This section identifies which of 8 crystals of space group R-3m has a bulk modulus of 252.7 GPa, within 8.0 GPa. The bulk modulus is calculated for one candidate at a time with SevenNet-0 in SevenNet. From earlier calculations, the candidates have the following values of volume per atom.

```
candidate    volume per atom (Å³)
Nb2Co3Mo                   13.861
Ca3Ta4SnO14                13.494
TiCrC2                      9.159
Sr2Ir3O8                   14.418
CaSnS2                     24.795
CaPbS2                     25.375
LuAgF4                     14.723
CaGeS2                     21.799
```

Earlier calculations on crystals of space group R-3m indicate that volume per atom and bulk modulus mostly move in opposite directions: a larger volume per atom usually accompanies a lower bulk modulus. The candidates are chosen accordingly. The search begins with CaSnS2, whose bulk modulus comes out as 51.8 GPa. As the result falls short of the target, the next candidate has a smaller volume per atom. This is Ca3Ta4SnO14, at 13.494 Å³, which gives 150.2 GPa. This is too low, so a crystal with a smaller volume per atom is taken next: TiCrC2, whose volume per atom is 9.159 Å³. It gives 268.8 GPa. The search ended without a match. The results so far and the rule that guided the search place the wanted crystal at a volume per atom between 9.159 Å³ and 13.494 Å³, but none of the untried candidates lies in that range. The closest result was that of TiCrC2, at 268.8 GPa.